# Finding the share of S replaced by Se at which MgS (rock salt) reaches a target mean nearest-neighbour distance

To find the share of S replaced by Se that gives MgS (rock salt) a mean nearest-neighbour distance of 2.75 Å (within 0.01 Å), I ran a series of PET-OMat-S calculations in UPET. Runs can be set up at 0, 50, 75 and 100 %, but not at any setting other than these.

A first run at 75 % comes out at 2.72 Å. Since the result is too low and a single run cannot tell the direction, I checked 100 % as well. The result there is 2.75 Å. That is within tolerance of the target, so the search stops here.